# CaS (rock salt): steering its entropy at 298 K with the share of Ca replaced by Ba

Which share of Ca replaced by Ba brings the entropy at 298 K of CaS (rock salt) to 33 J/(K·mol of atoms), give or take 1 J/(K·mol of atoms)? Runs with PBEsol in VASP settle it. The available runs cover 0, 25, 50 and 100 % and nothing in between.

A first run at 0 % returns 28 J/(K·mol of atoms). With the first run at an extreme setting already falling short, the search can move in one direction only. It continues with 25 % and obtains 33 J/(K·mol of atoms). The value meets the target of 33 J/(K·mol of atoms) within the tolerance. The search is complete after two runs.